## Finding the right biaxial strain in the (001) plane for a target density of Si2GeO6 (C2)

Using PET-MAD-S 1.6 in UPET, we search for the biaxial strain in the (001) plane that gives Si2GeO6 (C2) a density of 3.091 g/cm³, within a tolerance of 0.010 g/cm³. Calculations can be done at -2, -1, 0, +1 and +2 % and at no other settings.

We start at 0 % and get 3.191 g/cm³. So far the result is too high. We know that stretching a crystal usually lowers its density. That points us to +1 %, and this run gives 3.141 g/cm³.

A straight line through the last two runs reaches the target at about +2.0 %. The nearest available setting is +2 %, and it gives 3.092 g/cm³. This is within the tolerance, and no further runs are needed.